# Finding a crystal with a chosen band gap among crystals of three elements

Which of these 12 crystals of three elements has a band gap of 1.372 eV, within 0.100 eV? I calculate the band gap one candidate at a time, with PBEsol+D3 in PySCF. Structural relaxation was done separately, with PBEsol. The table gives the known mean atomic mass of every candidate.

| candidate | structure | mean atomic mass (u) |
|---|---|---|
| Zn2SeS | Cm | 60 |
| BaSeS3 | P2_1/m | 62 |
| AlInP2 | P3m1 | 51 |
| Zn2SeS | R3m | 60 |
| GaAlAs2 | P-4m2 | 62 |
| GaAlAs2 | Pmn2_1 | 62 |
| Cd3HgS4 | P3m1 | 83 |
| Cs3KI4 | Pm-3m | 118 |
| GaInSb2 | P-4m2 | 107 |
| Li8SeS3 | Pm-3m | 19 |
| Si2N2O | Cmc2_1 | 20 |
| Na4SeS | P4/mmm | 34 |

I rely on a trend seen in earlier results for crystals of three elements: a higher mean atomic mass usually means a smaller band gap.

Starting with GaInSb2: 0.000 eV. That is below the target. Next is Cd3HgS4, with a lower mean atomic mass of 83 u. Result: 0.324 eV. Too low a result was obtained, and the next candidate, BaSeS3, was picked for its lower mean atomic mass of 62 u. Its result is 0.705 eV. A linear estimate gives a mean atomic mass of about 25 u. Among the remaining candidates, Si2N2O is closest with 20 u. It gives 4.928 eV. The last two results, joined by a straight line, point to a mean atomic mass of about 55 u. I pick AlInP2, at 51 u, and get 1.388 eV. That matches 1.372 eV, so the search ends here.